We want the volume per atom of GeBi2Te4 (R-3m) to come to 33.990 Å³, give or take 0.030 Å³, by changing the strain along [1-100] under uniaxial stress. Each run is a calculation with rVV10 in VASP. Only the following settings are available for runs: -3.6, -2.4, -1.2 and 0 %.

The run at 0 % comes first and gives 34.085 Å³. At this stage the value is too high. Physics helps with the next step: stretching a crystal usually gives it more volume. We therefore choose -1.2 %, which gives 33.933 Å³. We are left with two neighbouring settings, -1.2 % and 0 %, whose results bracket the target of 33.990 Å³ without either falling within the tolerance. The closer result belongs to -1.2 %: 33.933 Å³. A straight line through both results meets the target at about -0.7 %.